### Identification of a crystal with a given change in volume per atom among point defects in crystals that contain oxygen

One of 13 point defects in crystals that contain oxygen is to be identified whose change in volume per atom comes to 4.05 %, within 0.20 %. The candidates are calculated in turn with SevenNet-l3i5 in SevenNet.

From earlier calculations, the distance to the site's neighbours of the candidates is as follows.

| candidate | crystal structure | defect | mean distance to neighbours (Å) |
|---|---|---|---|
| HfO2 | P4_2/nmc | F-doped, cell of 24 atoms | 2.1168 |
| Mg4ZnO5 | R-3m | Ga-doped, cell of 40 atoms | 2.1611 |
| Ba2NbGaO6 | P4/mmm | F-doped, cell of 40 atoms | 2.2816 |
| HfTi2SiO8 | Pm | 6.25% F | 2.1926 |
| MgZnCdO3 | Cmc2_1 | 8.33% N | 2.0582 |
| MgZn3O4 | I-42m | Al-doped, cell of 32 atoms | 1.8142 |
| MgO | rock salt | N-doped, cell of 54 atoms | 2.1097 |
| ScZnGaO4 | R3m | P-doped, cell of 28 atoms | 2.4228 |
| Ba2IrO4 | I4/mmm | F-doped, cell of 35 atoms | 2.3308 |
| BaCaTi2O6 | Amm2 | F-doped, cell of 30 atoms | 2.0339 |
| TiO2 | Fd-3m | Ga-doped, cell of 24 atoms | 1.8305 |
| ZnCdO2 | P3m1 | Ga-doped, −0.75% biaxial strain in the (0001) plane, cell of 36 atoms | 1.9045 |
| Sr2ZrTiO6 | I4/m | Cl-doped, cell of 30 atoms | 2.4969 |

Within point defects in crystals that contain oxygen, those with a larger distance to the site's neighbours have in earlier results mostly shown a larger change in volume per atom. The next candidate is chosen with this in mind.

The search begins with N-doped MgO. Its change in volume per atom is 0.60 %. Since the value is too low, the search moves to a larger distance to the site's neighbours and takes Cl-doped Sr2ZrTiO6 (2.4969 Å), which yields 4.08 %. The crystal sought has thereby been found, after two runs in total.